A band gap of 4.35 eV, within 0.20 eV, is to be found among 11 crystals that contain titanium. Calculations with PBEsol in Quantum ESPRESSO are carried out for one candidate at a time. From earlier calculations, the mean nearest-neighbour distance is known for each of the candidates. The table below gives these values.

| candidate | structure | mean nearest-neighbour distance (Å) |
|---|---|---|
| Ti3Nb2C2N3 | Imm2 | 2.14 |
| TiSiGe | C2/c | 2.56 |
| Hf3Ti2Ge3 | P6_3/mcm | 2.68 |
| KTi2BiO6 | I-42m | 2.07 |
| HfTiSn2O6 | Amm2 | 1.97 |
| TiSi3O8 | C2 | 1.63 |
| NaLiTiMoO6 | R3 | 1.89 |
| Mg2ZrTiO6 | R3 | 1.97 |
| Ti2AlMo | P4/mmm | 2.71 |
| HfTiCrN3 | P3m1 | 2.11 |
| BaSrHfTiO6 | Pmm2 | 2.11 |

Among crystals that contain titanium, earlier results indicate that the band gap is mostly smaller where the mean nearest-neighbour distance is larger. The candidates are selected with this in mind.

The search begins with BaSrHfTiO6, and its band gap is found to be 2.55 eV. A crystal with a smaller mean nearest-neighbour distance is needed because the last value is too low. The choice falls on TiSi3O8 (mean nearest-neighbour distance 1.63 Å), which gives 4.41 eV. The target of 4.35 eV is met within the tolerance, and the search among the crystals ends here.